# Finding the strain along [001] under uniaxial stress that gives Co3NiIr2 (C2/m) a chosen maximum atomic spin moment

The target is a maximum atomic spin moment of 1.550 μB for Co3NiIr2 (C2/m), with a tolerance of 0.005 μB. Runs with PBEsol in VASP are made at different values of the strain along [001] under uniaxial stress until it is met. Runs can be carried out at -1.2, 0, +1.2 and +2.4 %, and at no other setting.

Starting at +2.4 %, the calculation returns 1.620 μB.
The first run used an extreme setting, and its value was too high. Only settings on one side therefore remain. The next run uses 0 %. It gives 1.547 μB.
The target of 1.550 μB is thus met within the tolerance. The search ends after two runs.
An interpolation between the runs places the exact value of 1.550 μB near +0.10 %.